# A search through crystals of space group P4/mmm for a wanted formation energy

The question in this part is which of 15 crystals of space group P4/mmm has a formation energy of −2.709 eV/atom, within 0.100 eV/atom, where the formation energy is calculated for one candidate at a time with PBEsol in VASP. From earlier calculations, the mean nearest-neighbour distance is available for every candidate, as shown in the following table.

| candidate | mean nearest-neighbour distance (Å) |
|---|---|
| TaNb3 | 2.8312 |
| Ba2CuHgO4 | 2.1503 |
| CdZnS2 | 2.6197 |
| Mn5Co4Pt | 2.4651 |
| WMoSe6 | 2.4418 |
| MnAl2Ru | 2.5530 |
| MnFePb2O6 | 2.0671 |
| BaSrBiSb5 | 3.4229 |
| HfNbSi2 | 2.5963 |
| Ba2VSiO6 | 2.0404 |
| LiInO | 2.1485 |
| LuPb2SbO6 | 2.1728 |
| CdSnSeO2 | 2.3055 |
| SrHfSnPbO6 | 2.2046 |
| TaNb2Ru3 | 2.6980 |

The choice of candidates was guided by earlier results for crystals of space group P4/mmm, which show that those with a larger mean nearest-neighbour distance mostly have a higher formation energy as well.

1. Starting with TaNb2Ru3, the formation energy comes out as −0.225 eV/atom.
2. Because the last result is too high, Ba2VSiO6 was taken next, as its mean nearest-neighbour distance of 2.0404 Å is smaller, and the calculation gives −2.770 eV/atom.

Since this result lies within the tolerance, this crystal is the one being looked for, and the search was complete after two runs.